The volume per atom of SiGeSn2 (P-4m2) is to be brought to 27.4 Å³, within 0.1 Å³, by adjusting the pressure. Each setting is calculated with r2SCAN+SOC using VASP. Calculations are available only at the following settings: 0, 1.5, 3, 4.5 and 6 GPa.

At 0 GPa, the first run yields 28.0 Å³.

It is known that pressure lowers the volume per atom. With the current value too high, the next run therefore uses 1.5 GPa and returns 27.4 Å³.

The result agrees with the target of 27.4 Å³ within the tolerance, so the search stops here.